Which of 11 crystals that contain phosphorus reaches a minimum direct gap of 1.482 eV, within 0.100 eV? To answer this, I computed the minimum direct gap of one candidate at a time with HSE06@PBE in GPAW. The structures used here had been relaxed with LDA in advance. The following table lists the mean atomic mass, already known for every candidate.

```
candidate          mean atomic mass (u)
InP (zinc blende)                  72.9
GaP (zinc blende)                  50.3
AlInAsP (R3m)                      61.9
GaIn2AsP2 (P3m1)                   72.7
SbPO5 (C2/c)                       33.2
Ca4P2O (I4/mmm)                    34.0
In2AsP (P3m1)                      83.9
AlP (zinc blende)                  29.0
Ga2AsP (R3m)                       61.3
BP (zinc blende)                   20.9
Al2GaP3 (P3m1)                     36.1
```

Within crystals that contain phosphorus, earlier calculations show that the minimum direct gap mostly moves against the mean atomic mass, such that a higher mean atomic mass means a smaller minimum direct gap. The search followed this trend. The first candidate was In2AsP, for which I obtained a minimum direct gap of 0.910 eV. The value falls short of the target. I therefore chose a candidate with a lower mean atomic mass, namely InP (72.9 u), and obtained 1.482 eV. The crystal thus meets the criterion, and the search was complete after two runs.